PBEsol calculations in VASP are used to find the pressure that gives Ta2O5 (Cmmm) a lattice parameter b of 12.87 Å. A result within 0.01 Å counts as a match. The settings that can be computed are 0, 2.5, 5 and 7.5 GPa.

The first run, at 0 GPa, gives 13.02 Å. So far the result is too high. Since pressure usually shortens the lattice parameters, the search moves to 2.5 GPa. The value there is 12.97 Å.

A linear estimate from the last two runs puts the target near 7.5 GPa. The run is made at 7.5 GPa, the closest available setting. The result is 12.87 Å. That is within the allowed distance from 12.87 Å. The search is complete.